Calculations with r2SCAN in VASP are used to find the biaxial strain in the (110) plane at which the density of TiS2 (Fd-3m) comes to 3.108 g/cm³, allowing a deviation of 0.009 g/cm³. It should be understood that results can be obtained solely at -2, -1, 0, +1 and +2 %.

A first calculation at 0 % yields 3.152 g/cm³.

The next run uses +1 % and gives 3.107 g/cm³. This setting was chosen because the value so far was too high, and stretching a crystal usually lowers its density.

This value lies within the tolerance, so no further runs are needed.

Exactly 3.108 g/cm³ would, on interpolation between the runs, correspond to a setting of about +0.98 %.